The task for ScInN2 (C2/m) is to find the share of In replaced by Al that brings its volume per atom to 11.59 Å³, within 0.10 Å³, using LDA calculations in VASP 6.6.1. Of all possible settings, only 0, 33.3, 66.7 and 100 % can be used in a run.

A first run is made at 33.3 % and gives 10.97 Å³. The value lies below the target. Since one run cannot tell which direction helps, a second is made at 100 %, with 9.58 Å³.

The target should fall at about 4 %, going by a straight line through the last two runs. 0 % is the nearest available choice and gives 11.60 Å³. That is within tolerance, so the search stops here.